# Finding the biaxial strain in the (001) plane that gives Ba2HfTiO6 (P4/mmm) a chosen density

We look for the biaxial strain in the (001) plane at which Ba2HfTiO6 (P4/mmm) has a density of 7.070 g/cm³. A result within 0.010 g/cm³ of this counts as a match. All runs use PBE in VASP. Before we look for an answer, keep in mind that calculations can only be run at a fixed set of settings, namely 0, +1, +2 and +3 %.

The search starts at +2 %, where the result is 6.878 g/cm³.

The value so far is too low. We know that stretching a crystal usually lowers its density, so the next setting should lie on the side this points to. We try +1 %, which gives 6.976 g/cm³.

If we draw a straight line through the last two results, it meets the target at roughly 0.0 %. We take the closest available setting, 0 %, and get 7.075 g/cm³.

That result lies within the tolerance, and we can stop here. The search took three runs.